For La2CoCuSb4 (P-4m2), which biaxial strain in the (001) plane brings the volume per atom to 23.97 Å³, within 0.03 Å³? Each trial is a PBEsol calculation in VASP. The available settings are -1.5, -0.75, 0, +0.75 and +1.5 %. There are no runs at any other setting.

Starting point: 0 %, which gives 23.78 Å³.

The value so far is too low. Since stretching a crystal usually gives it more volume, the next setting to try is +0.75 %, on the side that this points to. It gives 23.96 Å³.

That is close enough to 23.97 Å³, within the tolerance, so the search ends after two runs.